Here the goal is a band gap of 2.1 eV, to within 0.1 eV, and the candidates are 13 crystals of space group Pm. Using SCAN in GPAW, we calculate them one at a time. The atomic positions and cell shapes come from an earlier relaxation with r2SCAN.

Here is the known mean atomic mass for each candidate:

\begin{tabular}{lr}
\hline
candidate & mean atomic mass (u) \\
\hline
Sc2AlIn3N6 & 45.4 \\
AlGa2BP2N2 & 33.4 \\
ZrNbNi2 & 75.4 \\
ZrHfTiGeO8 & 43.2 \\
Zr3Ta5Si8 & 87.7 \\
Al3GaSb2As2 & 68.0 \\
NiPtIr2Si4 & 93.8 \\
Al4In2As5P & 61.9 \\
Ti3PtSi4 & 56.4 \\
HfPt3Si4 & 109.5 \\
AlGa2BN4 & 29.2 \\
ZnCd3SeS3 & 72.2 \\
Si3GeC2N8 & 20.9 \\
\hline
\end{tabular}

Past results for crystals of space group Pm point the way, since a higher mean atomic mass in these crystals has mostly come with a smaller band gap.

Our first calculation, for HfPt3Si4, gives 0.0 eV. The value lies below the target. A crystal with a lower mean atomic mass should help, so Al3GaSb2As2 (68.0 u) is next, giving 0.6 eV. The result is below the target, so we turn to a crystal with a lower mean atomic mass, namely AlGa2BP2N2 (33.4 u), which gives 0.3 eV. AlGa2BP2N2 breaks the rule of thumb. Its result lies further from the target, which shows that the mean atomic mass alone does not decide the outcome. Since the value falls short, we look for a lower mean atomic mass and choose Si3GeC2N8, with 20.9 u. Its result is 2.1 eV. That matches the target of 2.1 eV, so this crystal is the one the search was after.